Among 12 crystals that contain tin, which one has an effective hole mass of 0.44 mₑ to within 0.06 mₑ? I find out by calculating candidates one by one with r2SCAN, in VASP 6.6.1.

The band gap of each candidate is known from earlier calculations and is listed below.

| candidate | band gap (eV) |
|---|---|
| Si7Ge2Sn (Cm) | 0.453 |
| Zn2Sn2SbAsP2 (P1) | 0.500 |
| Si11Sn (C2) | 0.697 |
| Si6SnC5 (P31m) | 0.947 |
| Zr2SiSnO8 (Pmmm) | 2.177 |
| La2Sn2O7 (Fd-3m) | 3.523 |
| ZnBeGeSnP4 (Aem2) | 0.735 |
| Si2SnC3 (P6_3mc) | 1.358 |
| ZnSnO2 (I-42d) | 0.321 |
| Be2SiSnSb3As (P1) | 0.309 |
| ZrHf6SnO16 (Amm2) | 4.646 |
| SrSn3Te4 (Pm-3m) | 0.357 |

The choice is guided by a trend seen earlier for crystals that contain tin. Where the band gap is larger, the effective hole mass is mostly larger as well.

The first candidate is ZrHf6SnO16, and its effective hole mass comes out as 1.49 mₑ. That is too high, so I turn to a crystal with a smaller band gap: Zr2SiSnO8, whose band gap is 2.177 eV. It gives 2.32 mₑ. This goes against the rule: Zr2SiSnO8 lies further from the target than before. So band gap alone does not settle the matter, and I continue. To bring the value down I take Be2SiSnSb3As, whose band gap of 0.309 eV is smaller. It yields 0.16 mₑ. Drawing a straight line through the two latest results, I expect the target at a band gap of roughly 0.551 eV. Among those left, Zn2Sn2SbAsP2, at 0.500 eV, is nearest, and I obtain 0.11 mₑ. The result for Zn2Sn2SbAsP2 moved away from the target, against the rule of thumb, so band gap is not all that counts. I continue the search. To bring the value up I take Si2SnC3, whose band gap of 1.358 eV is larger. It yields 0.56 mₑ. On a straight line through the last two results the target lies at a band gap of about 1.129 eV, so I go to Si6SnC5, which comes nearest among the rest at 0.947 eV. It yields 0.47 mₑ. With this result the crystal matches the target, and I stop.